**Selection of a crystal with a given effective hole mass from crystals of space group Amm2**

An effective hole mass of 0.25 mₑ, to within 0.05 mₑ, is sought among 8 crystals of space group Amm2. One candidate at a time is calculated with TPSS in VASP. The crystal structures were relaxed beforehand with PBEsol.

Earlier calculations have given the band gap for every candidate. These values are collected below.

| candidate | band gap (eV) |
|---|---|
| Si14GeSn | 0.4 |
| Y3BiSeSO4 | 2.1 |
| Ba2TiPbO6 | 0.8 |
| Y3BiSe2O4 | 1.9 |
| K4Ag2BiAs | 1.2 |
| K5PS4Cl2 | 3.1 |
| ZrHfSn2Pb4O12 | 2.4 |
| Zn3CdO4 | 0.4 |

Among crystals of space group Amm2, those with a larger band gap have mostly been found to have a larger effective hole mass as well. The choice is guided accordingly.

The search is begun with Ba2TiPbO6, for which 1.22 mₑ is obtained. Too high a value calls for a smaller band gap, and Si14GeSn, with 0.4 eV, is calculated next, yielding 0.22 mₑ. The search is ended here, since this crystal is the one sought. It was found after two runs.